The task is to find which of 11 crystals of space group P1 has a density of 4.5 g/cm³, within 0.2 g/cm³. The density is calculated one candidate at a time with PBE in VASP 6.6.1. What we did know from the start is the mean atomic mass of each crystal:

```
candidate,mean atomic mass (u)
Sn2PbO3,82.1
Al5Ga4In2BP12,42.7
NaPr,82.0
CuAu2Rh5,121.5
MoSi7,36.6
Mg3Zn7S10,42.6
Rb2Pt,122.0
AlGa3O6,33.2
Mg4Zn3Be5S12,30.1
GaP2,43.9
CsH6,19.9
```

The choice is guided by earlier results for crystals of space group P1: in those, a higher mean atomic mass mostly came with a higher density. For the first run I took Mg3Zn7S10, and the result is 3.4 g/cm³. Too low, so the next choice is a crystal whose mean atomic mass is higher. That is GaP2, at 43.9 u, and it comes out at 4.4 g/cm³. This is close enough to the target of 4.5 g/cm³, so the search ends here, after two runs.